Among 12 crystals of four elements, one is sought whose band gap equals 3.2 eV, to within 0.1 eV. Candidates are calculated one after another with mBJ, using VASP 6.6.1. The crystal structures used in these calculations had previously been relaxed with PBE. The mean atomic mass of each candidate is already known and is listed in the following table.

```
candidate,structure,mean atomic mass (u)
MgCdPb2O4,Pm,77
ScTaGe2O6,Fm-3m,47
Al3GaAs3P,R3m,51
AlFe2BiO6,R3,44
ZnCdSn2O6,R3,51
Na2TaNbO6,R3,42
SiGeN2O,Cc,29
Na6CuAgO4,R-3,31
ZnCd2SeS2,P3m1,72
SrCaZr2O6,Pmm2,41
MgZn2CdSe4,Pm,73
Hf2Si3GeN8,Pm,45
```

In crystals of four elements, a higher mean atomic mass has usually been associated with a smaller band gap. This observation, limited to crystals of four elements, guides the order in which candidates are examined.

The first calculation concerns ScTaGe2O6 and yields a band gap of 2.6 eV.

Because this value is below the target, the next calculation concerns Na2TaNbO6, whose mean atomic mass is lower, at 42 u. It returns 5.1 eV.

According to a straight line through the two most recent results, the target corresponds to a mean atomic mass of about 46 u. The candidate closest to this value is Hf2Si3GeN8, with 45 u, and it produces 3.2 eV.

With this value the search is complete, as this crystal meets the requirement.